Adjustment of strain along [0001] under uniaxial stress to reach a prescribed volume per atom for Li2TaNbO6 (R3)

At which strain along [0001] under uniaxial stress does the volume per atom of Li2TaNbO6 (R3) come to 10.855 Å³, within 0.008 Å³? This is answered by PBE calculations carried out in SIESTA. Calculations can be carried out only at -1, 0, +1 and +2 %.

Starting at 0 %, the result is 10.904 Å³.

It is known that stretching a crystal usually gives it more volume. With the current value too high, -1 % was therefore chosen next, and 10.852 Å³ was obtained. Since the target is reached within the tolerance, the search is complete.